On finding a specified minimum direct gap among films with (11-20) faces

One of 11 films with (11-20) faces is to be identified whose minimum direct gap comes to 0.846 eV, within 0.060 eV. The candidates are calculated in turn with LDA in GPAW.

Earlier calculations provide the mean nearest-neighbour distance for all candidates. These values are collected below.

\begin{tabular}{lrrr}
\hline
candidate & crystal structure & film & mean nearest-neighbour distance (Å) \\
\hline
CsICl2(11-20) & R-3m & 15.0 Å & 2.76 \\
TlBiTeSe(11-20) & R3m & 4.3 Å & 2.79 \\
Ba2PCl(11-20) & R-3m & 11.4 Å & 3.07 \\
Cd3Te2Se(11-20) & P3m1 & 8.9 Å & 2.64 \\
Cd2TeSe(11-20) & P3m1 & 6.6 Å & 2.60 \\
MgGeO3(11-20) & R-3 & 7.4 Å & 1.87 \\
BP(11-20) & wurtzite & 9.5 Å & 1.90 \\
Al2SbAs(11-20) & R3m & 18.7 Å & 2.49 \\
AlInSbN(11-20) & R3m & 3.8 Å & 2.05 \\
SrHfN2(11-20) & R-3m & 6.6 Å & 2.16 \\
Hg2TeS(11-20) & R3m & 8.7 Å & 2.54 \\
\hline
\end{tabular}

Within films with (11-20) faces, those with a larger mean nearest-neighbour distance have in earlier results mostly shown a smaller minimum direct gap. The next candidate is chosen with this in mind.

The search begins with CsICl2(11-20). Its minimum direct gap is 2.182 eV. Since the value is too high, the search moves to a larger mean nearest-neighbour distance and takes Ba2PCl(11-20) (3.07 Å), which yields 0.681 eV. The value lies below the target. Choosing a smaller mean nearest-neighbour distance, the next candidate is TlBiTeSe(11-20) at 2.79 Å, giving 1.132 eV. No match was found. The mean nearest-neighbour distance of the wanted crystal should fall between 2.79 Å and 3.07 Å, judging by the results so far and the guiding rule, and no candidate left untried lies in that interval. Among the crystals computed in three runs, Ba2PCl(11-20) came closest, with 0.681 eV.